Search over biaxial strain in the (001) plane for a target mean nearest-neighbour distance of YNiSb (half-Heusler)

Calculations with PBE in CP2K 2026.2 are used to find the biaxial strain in the (001) plane at which the mean nearest-neighbour distance of YNiSb (half-Heusler) comes to 2.809 Å, within 0.004 Å. Only the settings 0, +1.2, +2.4 and +3.6 % are available for the runs.

A first run was made at 0 %, giving 2.762 Å.

The result so far is too low. Given that stretching a crystal usually moves its atoms apart, the appropriate next setting is +2.4 %, and the value obtained with it is 2.797 Å.

The linear estimate based on the last two runs is about +3.2 %. Since +3.6 % is the nearest available setting, it was chosen, giving 2.815 Å.

No available setting meets the tolerance. The results for the neighbouring settings +2.4 % and +3.6 % enclose the target of 2.809 Å, and the closer of the two is obtained with +3.6 %, at 2.815 Å. Linear interpolation between them places the target at about +3.2 %.